# Screening crystals of space group P3m1 for a given maximum zone-centre phonon frequency without LO shift

Among 12 crystals of space group P3m1, one is sought whose maximum zone-centre phonon frequency without LO shift equals 372 cm⁻¹ to within 6 cm⁻¹. Calculations with Stillinger-Weber in LAMMPS are made for a single candidate at a time. The mean nearest-neighbour distance of each candidate is known from earlier calculations and is listed below.

```
candidate	mean nearest-neighbour distance (Å)
Cd5HgSe6	2.6206
Zn5CdSeS5	2.3642
Cd4SeS3	2.5348
Hg6Te2SeS3	2.5929
Zn5HgTe4Se2	2.5632
Zn4TeS3	2.3829
Zn2CdHgSe4	2.5067
ZnCd5Se4S2	2.5339
Cd6TeSe2S3	2.5699
Cd6Te2SeS3	2.5848
Zn6Te2SeS3	2.4321
Zn3Cd3Se5S	2.4777
```

Previous results show a tendency, within crystals of space group P3m1, for a larger mean nearest-neighbour distance to go with a lower maximum zone-centre phonon frequency without LO shift. This informs the order in which candidates are examined.

1. The first candidate is Zn6Te2SeS3, whose maximum zone-centre phonon frequency without LO shift comes out at 442 cm⁻¹.
2. With the value above the target, a candidate with a larger mean nearest-neighbour distance is needed, and ZnCd5Se4S2 (2.5339 Å) gives 371 cm⁻¹.

This crystal is therefore the one being looked for.